Among 14 crystals that contain molybdenum, we look for one whose c-axis Drude plasma energy comes to 6.1 eV within 0.2 eV, calculating the c-axis Drude plasma energy with r2SCAN in the unnamed code for one candidate after another.

Earlier calculations provide the volume per atom for every candidate, as collected below.

```
candidate  structure  volume per atom (Å³)
NbMo2         P4/mmm                  16.3
WMoSi            R3m                  14.9
WMo3          P4/mmm                  15.7
TaMo2         I4/mmm                  16.3
NbRuMo2       P4/mmm                  15.6
Zr2MoC2N        P3m1                  11.9
MoGeC2           R3m                  12.5
Ti2NiMo       P4/mmm                  14.6
RuMo2         I4/mmm                  15.1
AlRhRuMo        P4mm                  13.9
Mo2PN          P-6m2                  12.1
Nb2Mo3          R-3m                  16.5
Ti3Cu2Mo      P4/mmm                  14.8
Pt4Mo           I4/m                  15.2
```

For crystals that contain molybdenum, earlier results suggest a simple guide: a larger volume per atom usually comes with a higher c-axis Drude plasma energy. The choice of candidates follows this rule.

For the first candidate, TaMo2, the c-axis Drude plasma energy is found to be 6.4 eV.

To bring the result down, a crystal with a smaller volume per atom is chosen, namely WMo3 at 15.7 Å³, and it yields 7.4 eV.

With WMo3 the result moves away from the target rather than towards it. The volume per atom is thus not all that matters, though it still guides the further search. As the last result is too high, we move to Ti2NiMo, whose volume per atom is smaller at 14.6 Å³, and obtain 4.0 eV.

Joining the last two results by a straight line suggests a volume per atom of about 15.3 Å³ for the target. Among the crystals not yet calculated, Pt4Mo, with 15.2 Å³, lies nearest, and its result is 4.1 eV.

This is too low, so a crystal with a larger volume per atom comes next: NbRuMo2, whose volume per atom is 15.6 Å³. It gives 6.2 eV.

The value lies within the tolerance, so this is the crystal the search was meant to find.